Task: find the biaxial strain in the (010) plane that brings the volume per atom of Ba2ZnBi2 (Ibam) to 37.79 Å³ (tolerance 0.20 Å³). Method: MACE-MPA-0, program: MACE. Admissible settings: -3, -1.5, 0, +1.5 and +3 %. No intermediate values can be computed.

The search begins at 0 %, where the value is 38.59 Å³. The value so far is too high. Since stretching a crystal usually gives it more volume, the next run uses −3 %. It gives 36.93 Å³.

The linear estimate from the last two runs is about −1.4 %. The next run is at the nearest setting, −1.5 %, and gives 37.74 Å³. This meets the target: at −1.5 %, the value is 37.74 Å³. The search took three runs.

For reference, the runs are tabulated here in the order in which they were carried out.

| strain (%) | volume per atom (Å³) |
|---|---|
| 0 | 38.59 |
| −3 | 36.93 |
| −1.5 | 37.74 |